# Dependence of the band gap of InAgS2 (Pna2_1) on thickness of a film with (010) faces

Question: at which thickness of a film with (010) faces does the band gap of InAgS2 (Pna2_1) reach 2.093 eV, within 0.050 eV? The answer is obtained from HSE06@PBE calculations in GPAW 26.7.0. The crystal structures were relaxed beforehand with r2SCAN. Calculations are available only at 4.1, 8.2, 12.3 and 16.3 Å.

Starting at 4.1 Å, the value obtained is 3.024 eV. The value from the first run, taken at the outermost setting, was too high. This left one side of the range open, and 8.2 Å was tried next, with the result 2.322 eV.

The value moved toward the target without reaching it, so the setting is taken further, to 16.3 Å. Result: 1.926 eV. The target is bracketed by the runs at 8.2 Å and 16.3 Å. A run at 12.3 Å, in between, yields 2.069 eV. This meets the target within the tolerance. No further runs were made.

Runs are tabulated below in the sequence in which they were performed.

```
thickness (Å),band gap (eV)
4.1,3.024
8.2,2.322
16.3,1.926
12.3,2.069
```